Locating the strain along [1-100] under uniaxial stress that sets the volume per atom of AlInP2 (P3m1)

The aim was to find the strain along [1-100] under uniaxial stress that brings the volume per atom of AlInP2 (P3m1) to 23.14 Å³, within 0.02 Å³. The calculations used PBEsol in GPAW. Runs can be performed at 0, +1, +2 and +3 %, and at no other setting.

A first calculation at 0 % yielded 22.83 Å³.

So far the result is too low. It is known that stretching a crystal usually gives it more volume. The search therefore moves to +1 %. There the value is 22.93 Å³.

Drawing a straight line through the last two results gives about +3.1 % for the target. The closest setting available, +3 %, gave 23.14 Å³.

This meets the tolerance. In total, the search required three runs.